For Si5Sn3 (C2/c) I wanted the strain along [100] under uniaxial stress at which the band gap reaches 0.423 eV, within 0.010 eV. I searched for it with r2SCAN calculations in VASP. Before these calculations, the crystal structures were relaxed with PBE. The available settings are -3.6, -2.4, -1.2 and 0 %. No runs are possible between or beyond these values.

The first run, at 0 %, gave 0.687 eV. The first run, made at the limit of the available settings, produced a value that was too high. All remaining candidates therefore lay on one side of it, and of these I took -1.2 %, which gave 0.674 eV. The value moved the right way, not far enough. At -2.4 %, further on, I got 0.567 eV. The last two runs put the target at about -4.0 % on a straight line. At -3.6 %, the nearest available setting, I got 0.430 eV. Since this lies within the tolerance, no further runs were needed. The search took four runs in total.